Which of the single layers that contain chlorine reaches the wanted net spin moment per atom

The aim is to find, among 12 single layers that contain chlorine, one with a net spin moment per atom of 0.405 μB, within 0.040 μB. Candidates are calculated one after another with PBE in GPAW. Earlier calculations give the mean nearest-neighbour distance for each candidate, as listed below.

| candidate | mean nearest-neighbour distance (Å) |
|---|---|
| MnCl2 | 2.554 |
| V2BrClO2 | 2.130 |
| TiCl3 | 2.427 |
| MnZnPCl | 2.379 |
| CrPCl | 2.370 |
| Cr2IBr3Cl2 | 2.468 |
| MgCuCl4 | 2.419 |
| Co2I3Cl | 2.633 |
| NiCl2 | 2.403 |
| ZnNiPCl | 2.278 |
| Cr2I2Br3Cl | 2.519 |
| ZnCuPCl | 2.310 |

The search relies on a trend seen in earlier results for single layers that contain chlorine. Those with a larger mean nearest-neighbour distance mostly have a larger net spin moment per atom.

1. For a start, Co2I3Cl is taken. Its net spin moment per atom is 0.979 μB.
2. Too high. The search moves to a smaller mean nearest-neighbour distance and takes Cr2IBr3Cl2 (2.468 Å). Its result is 0.750 μB.
3. A linear estimate through the last two points gives a mean nearest-neighbour distance of about 2.219 Å. The nearest candidate still untried is ZnNiPCl, at 2.278 Å, and it gives 0.411 μB.

This crystal meets the target, which ends the search after three runs.